Which pressure brings the band gap of BAs (zinc blende) to 0.99 eV? We accept results within 0.01 eV. Each run is done with PySCF 2.15.1 at the WC level. All calculations start from structures relaxed with PBEsol. Only the settings 0, 4, 8, 12 and 16 GPa are available for runs.

Starting point: 0 GPa. This gives 1.08 eV.

The opening run used one end of the settings. Its value is above what we want. Only the settings on one side can help now. With 8 GPa, the result is 1.03 eV.

A straight line through the last two runs reaches the target at about 14.4 GPa. The nearest available setting is 16 GPa, which gives 0.99 eV.

This matches 0.99 eV within the tolerance. No further runs are needed.

Below is a record of each run. The first row is the first run made.

```
pressure (GPa)	band gap (eV)
0	1.08
8	1.03
16	0.99
```